## A target work function among films with (110) faces that contain arsenic

Among 10 films with (110) faces that contain arsenic, one with a work function of 3.9 eV is sought, within 0.1 eV. The work function comes from PBE runs in GPAW 26.7.0, one candidate after the other.

Below is the mean nearest-neighbour distance for each candidate, as found in earlier calculations.

| candidate | crystal structure | film | mean nearest-neighbour distance (Å) |
|---|---|---|---|
| CoCuAs4(110) | P-1 | 8.7 Å | 2.3405 |
| RuOsAs4(110) | P2/m | 10.6 Å | 2.4258 |
| CuSnAs2(110) | I-42d | 6.2 Å | 2.5245 |
| Al5As3N2(110) | – | 10 Å, N at the surface | 2.1770 |
| GaAlAs2(110) | P4/mmm | 5.4 Å | 2.5656 |
| AlBAs2(110) | C2/m | 7.0 Å | 2.0703 |
| LaIr2As2(110) | P4/nmm | 6.5 Å | 2.6000 |
| Tl2BiAs(110) | – | 9 Å, Bi at the surface | 2.7645 |
| AlGeAsSe(110) | P4/mmm | 5.5 Å | 2.5658 |
| BAs(110) | zinc blende | 5.1 Å | 2.0544 |

Earlier results for films with (110) faces that contain arsenic suggest that a larger mean nearest-neighbour distance usually comes with a smaller work function. The search uses this.

CoCuAs4(110) comes first. Its work function is 4.9 eV. The last result is too high. A larger mean nearest-neighbour distance points to LaIr2As2(110) (2.6000 Å), which gives 3.9 eV. This crystal meets the target of 3.9 eV, and the search ends after two runs.